For PdSi (Pnma), the density of states near the Fermi level depends on the thickness of a film with (001) faces. Using PBEsol in Quantum ESPRESSO, we search for the thickness of a film with (001) faces that gives 0.373 states/eV per atom, within 0.004 states/eV per atom. Consider only 6.1, 9.1, 12.2 and 15.2 Å, since runs at any other setting are not possible here.

The run at 6.1 Å returns 0.456 states/eV per atom. At the outermost setting the value is too high. The remaining candidates all lie on one side, and the next is 9.1 Å. This run gives 0.453 states/eV per atom. Right direction, too small a step. At 15.2 Å the calculation gives 0.373 states/eV per atom. Since this agrees with the target 0.373 states/eV per atom within the tolerance, the search stops here.